### Locating the shear strain between [001] and [100] at which Al3Sb2P (I-4m2) attains a prescribed isotopically pure lattice thermal conductivity at 300 K

The question here is at which shear strain between [001] and [100] the isotopically pure lattice thermal conductivity at 300 K of Al3Sb2P (I-4m2) reaches 28.90 W/(m K), within 0.07 W/(m K), and calculations with PET-MAD-S 1.6+D3(BJ) in UPET are used to answer it. Only the settings 0, +1.12, +2.25 and +3.38 % are open to calculation, which means that the value in question has to be located within this fixed set.

A first calculation at 0 % yields 30.27 W/(m K).

The search began at an end of the available settings, where the result proved too high. With every remaining option on the opposite side, the natural next step was +1.12 %, and it produced 28.93 W/(m K). With this value inside the tolerance, the search comes to an end.